Which of 12 crystals of four elements has an effective hole mass of 0.76 mₑ, within 0.04 mₑ? We calculate the effective hole mass for one candidate at a time, with GLLB-SC in GPAW 26.7.0. rev-vdW-DF2 provides the relaxed structures. The calculations here start from them.

We already know the band gap of every candidate from earlier calculations. Here they are.

```
candidate    structure  band gap (eV)
Sn2BiSb3Te8         Pm            0.4
PbBi2Sb2Te7       P3m1            0.5
CdSnI2Br2         C2/m            2.6
Ge2BiSb3Te8         Cm            0.4
WMoSe3S           P3m1            1.2
Ge4TeSeS2           Pc            1.0
YGe2SbTe5         P3m1            0.9
Ge2SbAsS5         P3m1            0.8
Ge4TeSeS2           Cm            1.3
SrPbAsI            R3m            2.4
GeBi3SbTe7        P3m1            0.7
W3MoTe6Se2        Pmm2            1.0
```

Among crystals of four elements, a larger band gap mostly goes with a larger effective hole mass, as earlier results show. This guides our next pick. The first candidate is YGe2SbTe5. Its effective hole mass comes out as 0.17 mₑ. The result lies below the target. The next candidate needs a larger band gap. We take SrPbAsI (2.4 eV) and get 0.74 mₑ. The answer is SrPbAsI. It gives 0.74 mₑ, after two runs in total.